# Searching single layers for a target electron affinity

Using VASP 6.6.1 at the revTPSS level, we looked for a crystal among 10 single layers whose electron affinity is 1.5 eV, within 0.2 eV, one calculation at a time. Relaxation of the structures had been done with r2SCAN+D3(BJ) ahead of these runs.

Previous calculations provide the band gap for every candidate, listed below.

```
candidate  band gap (eV)
FeSn2C6N6           3.90
ZrSn3Se8            0.33
WS2                 1.85
As2Se3              0.75
Zr2Se3S             0.65
AuBr                2.16
BiI3                2.73
ZrSn3S8             0.86
Mg2H2O3             3.03
In2TeSe             1.55
```

Going by earlier results for single layers, candidates with a larger band gap should mostly have a smaller electron affinity, so the choice is made on that basis.

First up is Zr2Se3S: its electron affinity comes out at 5.2 eV. Above the target, hence a larger band gap: BiI3, with 2.73 eV, gives 3.9 eV. That is too high, so next is a crystal with a larger band gap: FeSn2C6N6, at 3.90 eV. It gives 1.6 eV. This meets the target of 1.5 eV, so it is the crystal in question.